# TiO2 (I4_1/amd): adjusting strain along [001] under uniaxial stress to reach a prescribed band gap

The question addressed is which strain along [001] under uniaxial stress brings the band gap of TiO2 (I4_1/amd) to 2.02 eV, within 0.01 eV. Answers are obtained from PBEsol calculations carried out in VASP. Within this study, a crystal can be evaluated at -2.4, -1.2, 0, +1.2 and +2.4 % only.

The first run, at 0 %, gives 2.08 eV.

As the result exceeds the target and its dependence on the setting is not yet known, a second point is taken at +1.2 %, which gives 2.13 eV.

The last two results, joined by a straight line, point to about -1.4 %. Calculation at the nearest available setting, -1.2 %, returns 2.02 eV.

The result lies within the tolerance, so the search is concluded.

The complete set of runs, arranged in the order in which they were made, is given in the table below.

```
strain (%)  band gap (eV)
0                    2.08
1.2                  2.13
-1.2                 2.02
```